To identify which of 16 sheets that contain cadmium has an ionisation energy of 4.93 eV within 0.10 eV, we compute the ionisation energy of individual candidates sequentially with PBE in GPAW. The following table gives the band gap of the candidates, taken from previous calculations.

| candidate | band gap (eV) |
|---|---|
| TiCdBrCl5 | 1.82 |
| ZnCd2Cl6 | 3.98 |
| TiCdBr3Cl3 | 1.71 |
| TiCdCl6 | 2.03 |
| CdSnCl6 | 2.99 |
| Cd2Br3Cl | 3.28 |
| MgCd3I8 | 2.42 |
| CaCdBr4 | 3.32 |
| CdCl2 | 3.91 |
| TiCdBr5Cl | 1.49 |
| Cd2PI | 0.58 |
| Sr3CaCd4Br16 | 3.21 |
| CdSnBr6 | 2.00 |
| MgCdBr4 | 3.37 |
| AlInCdSe4 | 0.41 |
| TiCdBr6 | 1.47 |

For sheets that contain cadmium, prior data suggest that the band gap and the ionisation energy rise together: a larger band gap mostly coincides with a higher ionisation energy. This relation is used to guide the search. The first candidate is TiCdBr3Cl3, with a calculated ionisation energy of 7.34 eV. The value lies above the target. The next candidate, AlInCdSe4, has a smaller band gap of 0.41 eV and gives 4.97 eV. This crystal is therefore the one sought, and the search ends after two runs.